Here the biaxial strain in the (0001) plane is varied until the density of Al2O3 (R3m) lies within 0.01 g/cm³ of 3.80 g/cm³. Every run uses PBE and the program CP2K. It should be borne in mind that the computations are limited to -3, -2, -1 and 0 %.

We begin at 0 % and obtain 3.65 g/cm³. As the current value is too low and stretching a crystal usually lowers its density, the search moves to −2 %. This gives 3.76 g/cm³. A straight line through the last two runs reaches the target at about −2.7 %. The nearest available setting is −3 %, which gives 3.82 g/cm³. The target of 3.80 g/cm³ lies between the results for −3 % and −2 %, which are neighbouring settings, but neither result is within the tolerance. The closer of the two is −3 %, with 3.82 g/cm³. A straight line between the two results reaches the target at about −2.7 %.